## Computational search for a given maximum atomic spin moment in crystals of space group Pmm2 that contain ruthenium

The maximum atomic spin moment of 9 crystals of space group Pmm2 that contain ruthenium is computed candidate by candidate at the r2SCAN level in VASP until a value of 1.47 μB within 0.02 μB is obtained. The crystal structures were not relaxed in these calculations but taken from a prior relaxation with PBEsol. The density of states near the Fermi level of each candidate, as known from earlier calculations, is listed in the following table.

```
candidate   DOS within 0.2 eV of the Fermi level (states/eV per atom)
CoNiRu                                                           1.02
Al5Ni2IrRu                                                       0.51
CoNiPtRu                                                         1.04
Al5Cu2IrRu                                                       0.48
Al5Ag2IrRu                                                       0.53
Al5Ni2AgRu                                                       0.53
Co6RhRu                                                          0.94
Al5CoNi2Ru                                                       0.45
CoCuRu2                                                          0.96
```

For crystals of space group Pmm2 that contain ruthenium, it is known from earlier results that the maximum atomic spin moment is mostly larger where the density of states near the Fermi level is higher. This relation is applied when candidates are chosen.

For CoNiRu, chosen as the starting candidate, the maximum atomic spin moment is found to be 1.96 μB.

A lower density of states near the Fermi level is sought next because the value is too high, and Al5Cu2IrRu, with a density of states near the Fermi level of 0.48 states/eV per atom, gives 1.32 μB.

As the result is too low, Al5Ag2IrRu is calculated next, its density of states near the Fermi level of 0.53 states/eV per atom being higher. It yields 1.48 μB.

This crystal is therefore the one sought, and the search was ended after three runs.